Which of the 11 crystals of two elements has a minimum optical phonon frequency of 99.68 cm⁻¹, give or take 6.00 cm⁻¹? I checked one candidate at a time with MACE-MPA-0+D3(BJ) calculations in MACE.

The table gives the mean atomic mass, known beforehand, for each candidate.

```
candidate         mean atomic mass (u)
GeO2 (rutile)                    34.88
Sc2Se3 (R-3m)                    65.37
Sn3As4 (P-43m)                   93.69
Ag2O (Pn-3m)                     77.25
HfO2 (rutile)                    70.16
BaO2 (I4/mmm)                    56.44
SiO2 (rutile)                    20.03
MoSe2 (P6_3/mmc)                 84.63
SnO2 (rutile)                    50.24
AlSb (wurtzite)                  74.37
MgCl2 (R-3m)                     31.74
```

Among crystals of two elements, a higher mean atomic mass has mostly gone with a lower minimum optical phonon frequency in earlier results. That steered which candidate I picked next.

I started with Ag2O, which gave 27.18 cm⁻¹. Too low, so I picked SnO2, whose mean atomic mass of 50.24 u is lower. Its result was 99.12 cm⁻¹. Since this is within the tolerance, this crystal is the answer, found after two runs.